The question addressed here is at which biaxial strain in the (0001) plane the band gap of WS2 (R3m) equals 1.179 eV to within 0.005 eV. Calculations with r2SCAN+D3(BJ) in the unnamed code are used to answer it. The available runs are restricted to the settings -2.25, -1.5, -0.75 and 0 %.

The first run, at -2.25 %, gives 1.241 eV. Because the initial run was made at the extreme setting and its value was too high, the search could continue in one direction only. At -1.5 % the value is 1.207 eV. The last two results, joined by a straight line, reach the target at roughly -0.88 %. At -0.75 %, the nearest available setting, the result is 1.177 eV. This lies within the tolerance, and the search is complete after three runs.